## In2CdO4 (spinel): setting the bulk modulus by share of In replaced by Ga

Goal: find the share of In replaced by Ga at which In2CdO4 (spinel) has a bulk modulus of 130 GPa within 1 GPa, using PBE calculations in the unnamed code. Sampling is restricted to 0, 25, 50, 75 and 100 %, with nothing in between.

The search begins at 75 %, with a result of 145 GPa.

That is too high, and one run does not show which way to go, so a second run follows at 50 %. It gives 137 GPa.

From the last two results, a straight line suggests roughly 28 %. The nearest choice is 25 %, which gives 130 GPa.

The target of 130 GPa is met within the tolerance, and the search is complete after three runs.